Here the question is which of 13 crystals of space group P3m1 that contain sulfur has a maximum zone-centre phonon frequency without LO shift of 640.1 cm⁻¹, within 10.0 cm⁻¹. To answer it, I calculate the maximum zone-centre phonon frequency without LO shift with PBEsol in VASP, one crystal at a time.

Earlier calculations give the volume per atom of each candidate, listed in the table below.

```
candidate   volume per atom (Å³)
Zn2BeCd3S6                 21.06
Zn2Sn2SeS3                 25.88
ZnCuS2                     18.03
CaZn2SeS2                  23.60
Cd2PbSeS2                  28.57
Zn2BeSe2S                  19.62
Hg2PbTe2S                  34.17
Ni2SeS                     16.61
HgSnS2                     26.42
CdPb2SeS2                  24.48
Mg6SeS5                    23.11
HgSiCS                     15.67
LuCuS2                     18.78
```

For crystals of space group P3m1 that contain sulfur, earlier results suggest that the maximum zone-centre phonon frequency without LO shift is mostly lower where the volume per atom is larger. I let this guide the search. My first calculation is for HgSnS2, and it gives 344.6 cm⁻¹. The result lies below the target. Next I take HgSiCS, with a smaller volume per atom of 15.67 Å³, and obtain 647.0 cm⁻¹. That matches the target of 640.1 cm⁻¹, and I stop after two runs.